The aim is the biaxial strain in the (010) plane at which MnFe4Ni11 (Cm) has a maximum atomic spin moment of 3.173 μB (tolerance 0.005 μB). Runs were done with PBE in VASP 6.6.1. Only -1.2, 0, +1.2 and +2.4 % can be run, and nothing in between.

A first run at 0 % yields 3.136 μB.

Below the target, and one run cannot tell which way to move. At +2.4 %: 3.205 μB.

The last two runs, joined by a straight line, reach the target at roughly +1.3 %. At +1.2 %, the nearest possible setting, the result is 3.171 μB.

That is within the tolerance of the target, so the search stops here after three runs.